Question: at which biaxial strain in the (001) plane does the in-plane stress of Si7Ge (P-43m) reach 3.71 GPa, within 0.40 GPa? Answered by calculations with r2SCAN in GPAW. Restriction: the setting is limited to -2.4, -1.2, +1.2 and +2.4 %.

At +1.2 %, the first run gives 2.07 GPa.

Result so far: too low. Known relation: more stretching needs more tensile stress. Next setting accordingly: +2.4 %. Value: 3.98 GPa.

This is close enough to the target, and the search ends here after two runs.